# Searching films that contain aluminium for a given ionisation energy

The search covers 11 films that contain aluminium. Target: an ionisation energy of 6.1 eV, within 0.1 eV. Each candidate is calculated in turn, with r2SCAN+D3(BJ) in GPAW. The geometries are PBE-relaxed. The band gap of every candidate is known from earlier calculations. It is listed below.

| candidate | crystal structure | film | band gap (eV) |
|---|---|---|---|
| AlN(0001) | – | 15 Å, Al at the surface | 3.8 |
| GaAlN2(11-20) | P3m1 | 6.3 Å | 2.6 |
| GaAlAs2(11-20) | – | 10 Å, As at the surface | 1.1 |
| Al3AsP2(100) | Pmn2_1 | 9.9 Å | 1.3 |
| AlH3(11-20) | R-3c | 4.5 Å | 3.6 |
| AlGaTlP3(010) | Imm2 | 4.0 Å | 1.6 |
| Al2GaP3(100) | I-4m2 | 7.8 Å | 1.7 |
| Al2GaP2N(100) | I-4m2 | 7.3 Å | 1.3 |
| AlB2AsP2(11-20) | P3m1 | 3.5 Å | 1.8 |
| AlGa2As3(010) | Imm2 | 18.3 Å | 1.3 |
| Al2CS(11-20) | R3m | 13.8 Å | 1.2 |

For films that contain aluminium, band gap and ionisation energy tend to rise together. Earlier results show a larger band gap mostly paired with a higher ionisation energy. This steers the choice. The search starts with Al2CS(11-20). The result is 4.9 eV. The result is too low. Next is AlH3(11-20), with a larger band gap (3.6 eV). It gives 6.7 eV. Fitting a straight line to the last two points gives a band gap of about 2.8 eV. GaAlN2(11-20), at 2.6 eV, is the nearest match left. It yields 6.1 eV. This crystal meets the target of 6.1 eV. The search stops.